**Adjusting the pressure to obtain the required lattice parameter a in Si3Ge (R3m)**

This section determines, by PBEsol calculations in GPAW, the pressure that brings the lattice parameter a of Si3Ge (R3m) to 3.861 Å with a tolerance of 0.003 Å. The set of permitted settings is limited to 0, 1, 2, 3 and 4 GPa, and any run must use one of these.

The search begins at 0 GPa, where the value is 3.888 Å.

The value so far is too high. Since pressure usually shortens the lattice parameters, the next setting lies on the side this indicates, and 1 GPa gives 3.874 Å.

The last two points, joined by a straight line, meet the target at around 1.9 GPa. Taking the nearest available setting, 2 GPa, the result is 3.860 Å.

The target is reached to within tolerance, and the search ends.